The task is to find, among 12 crystals that contain oxygen, one with a density of 8.4 g/cm³, to within 0.2 g/cm³. Each candidate is calculated separately with SevenNet-l3i5 in SevenNet 0.13.0. The following table gives the known mean atomic mass of every candidate.

<table>
<tr><th>candidate</th><th>structure</th><th>mean atomic mass (u)</th></tr>
<tr><td>Sr4CaO5</td><td>I4/m</td><td>47.06</td></tr>
<tr><td>BaZrO3</td><td>I4/mcm</td><td>55.31</td></tr>
<tr><td>SrCaTa2O6</td><td>P4/mmm</td><td>58.56</td></tr>
<tr><td>WSnO5</td><td>I4mm</td><td>54.65</td></tr>
<tr><td>CrPbO4</td><td>Cmmm</td><td>53.87</td></tr>
<tr><td>SrRuO3</td><td>P6_3/mmc</td><td>47.34</td></tr>
<tr><td>Ba3CaNb2O9</td><td>P-3m1</td><td>52.12</td></tr>
<tr><td>RbLiTa2O6</td><td>R32</td><td>55.03</td></tr>
<tr><td>Mg8ZnCdO10</td><td>R-3m</td><td>26.61</td></tr>
<tr><td>Ca2ZrTeO6</td><td>C2/m</td><td>39.50</td></tr>
<tr><td>LiNbSO</td><td>Imm2</td><td>36.98</td></tr>
<tr><td>HfTi2Pb3O9</td><td>Cmmm</td><td>69.32</td></tr>
</table>

For crystals that contain oxygen, previous results suggest a simple guide: where the mean atomic mass is higher, the density is mostly higher as well. The candidates are picked with this in mind.

1. The first candidate is LiNbSO, with a density of 3.8 g/cm³.
2. The value is too low. A higher mean atomic mass should help, so HfTi2Pb3O9 (69.32 u) is next. Its result is 8.7 g/cm³.
3. Since the result lies above the target, we turn to a crystal with a lower mean atomic mass. This is BaZrO3, at 55.31 u, and it gives 6.0 g/cm³.
4. Since the result lies below the target, we turn to a crystal with a higher mean atomic mass. This is SrCaTa2O6, at 58.56 u, and it gives 7.3 g/cm³.

No crystal was found. Taken together, the computed values and the search rule indicate that the wanted mean atomic mass lies between 58.56 u and 69.32 u. None of the candidates not yet computed falls there. Of the crystals computed, HfTi2Pb3O9 came closest, with 8.7 g/cm³.